Dependence of the energy above the undeformed crystal of CsPbBr3 (cubic perovskite) on uniaxial strain along z

A target energy above the undeformed crystal of 4.0 meV/atom, with a tolerance of 0.3 meV/atom, is set for CsPbBr3 (cubic perovskite). The required uniaxial strain along z is located by calculations with PBEsol in the unnamed plane-wave code. Runs are restricted to -3, -2.4, -1.8, -1.2 and -0.6 %.

At -1.2 %, a value of 1.0 meV/atom is obtained in the first run. Because the energy rises as the crystal is deformed further, and the value so far is too low, the search was moved to -2.4 %. A value of 4.2 meV/atom was found. This lies within the tolerance of the target, and the search is stopped here.